**Screening crystals of space group I-42d by basal-plane lattice thermal conductivity at 300 K**

The search covers 10 crystals of space group I-42d and seeks a basal-plane lattice thermal conductivity at 300 K of 1.2 W/(m K), within 0.3 W/(m K), using r2SCAN in the unnamed plane-wave code for one candidate after another.

Earlier calculations give the transverse speed of sound of each candidate, as the following table lists.

```
candidate,transverse speed of sound (km/s)
CuInS2,2.40
InCuTe2,1.92
GaAgSe2,1.75
CdPbAs2,1.79
CdSiAs2,2.63
CdSnAs2,2.14
ZnGeAs2,2.88
CdGeAs2,2.37
AlCuSe2,2.57
GaAgTe2,1.75
```

In earlier results for crystals of space group I-42d, the basal-plane lattice thermal conductivity at 300 K is mostly higher when the transverse speed of sound is higher. The candidates are chosen with this in mind. A calculation for ZnGeAs2, the first candidate, gives a basal-plane lattice thermal conductivity at 300 K of 19.3 W/(m K). Too high. A candidate with a lower transverse speed of sound follows, namely GaAgSe2 at 1.75 km/s, and yields 1.0 W/(m K). With this match, the search concludes after two runs.